## Choice of biaxial strain in the (0001) plane to reach a specified density for Sr3HfTi2O9 (P-3m1)

For Sr3HfTi2O9 (P-3m1), the biaxial strain in the (0001) plane is sought at which the density equals 6.24 g/cm³ within 0.02 g/cm³. The search uses PBEsol as implemented in GPAW. The set of permitted settings is limited to -3, -1.5, 0, +1.5 and +3 %, and any run must use one of these.

At 0 %, the starting point, the result is 6.02 g/cm³. It is known that stretching a crystal usually lowers its density. With the present value too low, the search therefore moves to -3 %, which returns 6.24 g/cm³. That lies within tolerance of the target of 6.24 g/cm³, and the search stops after two runs.